Using the unnamed code at the PBE+D3(BJ) level, I search 15 sheets that contain selenium for a minimum direct gap of 1.33 eV, with a tolerance of 0.02 eV, calculating one candidate at a time.

For each candidate, earlier calculations provide the mean nearest-neighbour distance, which I list below.

| candidate | form | mean nearest-neighbour distance (Å) |
|---|---|---|
| Bi2TeSeS | 2 layers | 2.8950 |
| Sn2SeS3 | 4 layers | 2.6066 |
| WMoSe2S2 | 5 layers | 2.4443 |
| Sb4Te2SeS3 | single layer | 2.7787 |
| GaInTeSe | 3 layers | 2.6380 |
| In2SeS | 3 layers | 2.5978 |
| Mo3Se2S4 | single layer | 2.4286 |
| Hf3Se2S4 | single layer | 2.5658 |
| Al2GaInTeSe3 | 4 layers | 2.4970 |
| Mo3Se5S | 2 layers | 2.4836 |
| HfPt2Se6 | 2 layers | 2.5407 |
| WMoSe4 | 5 layers | 2.5299 |
| Ga3In3TeSe5 | 2 layers | 2.5396 |
| AlGa2In3Se3S3 | single layer | 2.4909 |
| Pt2SnSe3S3 | single layer | 2.5109 |

In earlier results for sheets that contain selenium, candidates with a larger mean nearest-neighbour distance mostly showed a smaller minimum direct gap. I choose the next candidate accordingly. I begin with HfPt2Se6 and find a minimum direct gap of 0.83 eV. The result falls short of the target. I therefore choose Mo3Se2S4, whose mean nearest-neighbour distance is smaller at 2.4286 Å, and obtain 1.71 eV. A straight line through the last two results puts the target at a mean nearest-neighbour distance of about 2.4770 Å. Of the remaining candidates, Mo3Se5S (2.4836 Å) comes closest and gives 1.34 eV. I therefore take this crystal as the one I was looking for, since its result meets the target within the tolerance. In total I made three runs.